Target: a band gap of 0.724 eV for WMo3Se8 (Imm2), within 0.006 eV, reached by adjusting the biaxial strain in the (010) plane. Each run is a PBE+D3(BJ) calculation in VASP. Calculations are possible at 0, +1.2, +2.4 and +3.6 % and at no other setting.

The first run is made at 0 %. Result: 0.757 eV. The result from the first run, made at one end of the settings, is too high. The search is thus confined to one side, and +2.4 % follows. The value obtained is 0.720 eV. The target is reached within the tolerance, and the search is stopped. For exactly 0.724 eV, interpolation gives about +2.14 %.